Target: a lattice parameter a of 4.4171 Å ± 0.0200 Å for H3C4S2NO (P-1). Setting varied: pressure. Method: r2SCAN+D3(BJ), run in the unnamed code. Runs are possible only at the following settings: 0, 1.5, 3 and 6 GPa.

A first run at 0 GPa yields 4.7465 Å. The result so far is too high. As pressure usually shortens the lattice parameters, the search moves to 1.5 GPa, which yields 4.6039 Å.

A linear estimate from the last two runs gives about 3.5 GPa. The next run uses the nearest setting, 3 GPa, and gives 4.5105 Å. Right direction, too short a step. Going further, to 6 GPa, gives 4.4184 Å. This lies within the tolerance of the target, so no further run is needed. Total: four runs.